We want to find, among 11 crystals of three elements, one with a bulk modulus of 170.9 GPa, give or take 5.0 GPa. I calculate the bulk modulus with SevenNet-l3i5 in SevenNet for one candidate after the other. The table below lists the volume per atom for each candidate, taken from earlier calculations.

```
candidate              volume per atom (Å³)
HfNb3O8 (Pmmm)                       12.421
Ta2Nb3N5 (C2/m)                      11.016
Y3AlF12 (Im-3m)                      18.901
NbFeSb (half-Heusler)                17.723
ScTaO4 (Cmmm)                        12.203
ZnCdO2 (Pmc2_1)                      14.597
Zr2S3O (Pmc2_1)                      16.101
Fe2CoNi (Heusler)                    10.748
VRuO4 (Cmmm)                         10.705
PdPtSi (P-62m)                       14.749
AgBiO2 (R-3m)                        18.953
```

For crystals of three elements, earlier results suggest that the volume per atom and the bulk modulus mostly move in opposite directions: a larger volume per atom tends to mean a lower bulk modulus. I chose the candidates with this in mind.

I started with Ta2Nb3N5, which gave 276.6 GPa. Since the result is above the target, I moved to a larger volume per atom and took NbFeSb (17.723 Å³), which gave 173.1 GPa. Since that is close enough to 170.9 GPa, this crystal is the one the search was meant to find, and the search ends after two runs.